**Finding the strain along [100] under uniaxial stress that gives SiGeO4 (Cmmm) a target maximum zone-centre phonon frequency without LO shift**

We search for the strain along [100] under uniaxial stress at which the maximum zone-centre phonon frequency without LO shift of SiGeO4 (Cmmm) reaches 835 cm⁻¹ within 1 cm⁻¹, computing each run with PBE in VASP. The setup permits runs at 0, +0.5, +1 and +1.5 %. No intermediate or further settings enter the calculation.

We start at 0 % and obtain 846 cm⁻¹.

With the first setting at the edge of the range and its value too high, the search has only one direction to go. It proceeds to +0.5 %, which gives 842 cm⁻¹.

Drawing a straight line through the last two results, we expect the target at about +1.38 %. The run at +1.5 %, the nearest setting, yields 835 cm⁻¹.

With this result inside the tolerance around the target of 835 cm⁻¹, the search concludes after three runs.